Finding the share of Hg replaced by Mg at which CdHg3Te3S (Pmm2) reaches a chosen lattice parameter b

Here the aim is to adjust the share of Hg replaced by Mg until the lattice parameter b of CdHg3Te3S (Pmm2) comes within 0.0100 Å of 8.9999 Å. Each run is a calculation with PBE in VASP 6.6.1. In the present case, a calculation can be run at 0, 33.3, 66.7 and 100 % only.

The first run, at 66.7 %, gives 9.1140 Å.

Because the value is too high and one run gives no sense of direction, we make a second run, at 33.3 %. This gives 9.1235 Å.

Since the last step took us further from the target, we try 100 %, on the opposite side. The result is 9.0036 Å.

Since this value is close enough to the target of 8.9999 Å, the search is complete. It took three runs.

Each run mentioned in this section appears in the table below, in chronological order.

```
share replaced (%),b (Å)
66.7,9.1140
33.3,9.1235
100,9.0036
```